The aim was to find the share of Nb replaced by Ta that brings the density of Hf4Nb3C7 (C2/m) to 11.7 g/cm³, within 0.1 g/cm³. I calculated it with rev-vdW-DF2 in CP2K. I can only run the calculation at the following settings: 0, 33.3, 66.7 and 100 %.

At 0 %, the first run gives 10.8 g/cm³. The first run was at an extreme setting and gave a value that was too low. Only settings on one side of it remain, so I continued with 33.3 %, which gives 11.7 g/cm³. That result lies close enough to the target of 11.7 g/cm³, and the search stops after two runs.